### Setting the pressure of ZnGeP2 (chalcopyrite) by adjusting the isotropic strain

Which isotropic strain brings the pressure of ZnGeP2 (chalcopyrite) to -1.90 GPa, give or take 0.20 GPa? The calculations below, done with LDA in the unnamed plane-wave code, settle it. Keep in mind that calculations could only be done for +0.75, +1.5, +2.25 and +3 %.

First try: +2.25 %, which gives -5.10 GPa. The value so far is too low. Since compressing the lattice raises the pressure, the next setting to try is +0.75 %, which gave -1.90 GPa. Close enough: the result is within tolerance, and two runs were needed in total.